The question was at which biaxial strain in the (0001) plane the density of GePbP2 (P3m1) would come to 5.56 g/cm³, with a tolerance of 0.02 g/cm³. Calculations with r2SCAN+D3(BJ) in VASP 6.6.1 were used to answer it. Runs were limited to -3.6, -2.4, -1.2 and 0 %, and the answer was sought among these settings only.

The first run, at 0 %, gave 5.22 g/cm³. The next setting followed from physics: stretching a crystal usually lowers its density. As the value was too low, we ran -2.4 %, which gave 5.44 g/cm³. From the last two runs, a linear estimate placed the target near -3.7 %. We used the closest available setting, -3.6 %, and obtained 5.56 g/cm³. With this result inside the tolerance, the search was complete after three runs.

Each run described above appears in the table that follows, in the order in which it was carried out.

```
strain (%),density (g/cm³)
0,5.22
-2.4,5.44
-3.6,5.56
```